To identify which of 9 crystals that contain rhenium has a bulk modulus of 339.20 GPa within 8.00 GPa, we calculate the candidates one at a time with PBEsol in VASP. We collect the formation energy of the candidates, taken from earlier calculations, in the following table.

| candidate | formation energy (eV/atom) |
|---|---|
| ReW3 (P4_2/mmc) | 0.1303 |
| TiTaRe2 (P4mm) | -0.2140 |
| AlRe3 (Fm-3m) | 0.0102 |
| Cs2ReCl6 (Fm-3m) | -1.3859 |
| Ni4Re (I4/m) | -0.0752 |
| OsRe3 (Pm-3n) | 0.2168 |
| LuAlNiRe (F-43m) | -0.0464 |
| V2ReW (Heusler) | -0.2527 |
| Re2Si (I4/mmm) | -0.2690 |

In earlier results for crystals that contain rhenium, the bulk modulus is mostly higher where the formation energy is higher. This guides which candidate we examine next. A first calculation for AlRe3 gives 321.12 GPa. The value falls short of the target, and we choose ReW3, whose formation energy is higher at 0.1303 eV/atom. It gives 335.22 GPa. This crystal therefore matches the target of 339.20 GPa, and the search stops after two runs.